This search looks for the biaxial strain in the (0001) plane that gives TiPdGe (P-62m) a volume per atom of 15.762 Å³, within 0.020 Å³. Each run is a calculation with SevenNet-0 in SevenNet. The calculations could be run only at -3, -2, -1 and 0 %.

The search begins at 0 %, which gives 15.954 Å³. The value stands too high at this point. Because stretching a crystal usually gives it more volume, the right move is clear. The search goes to -2 %. There it finds 15.749 Å³. That counts as a match for 15.762 Å³. The search stops after two runs.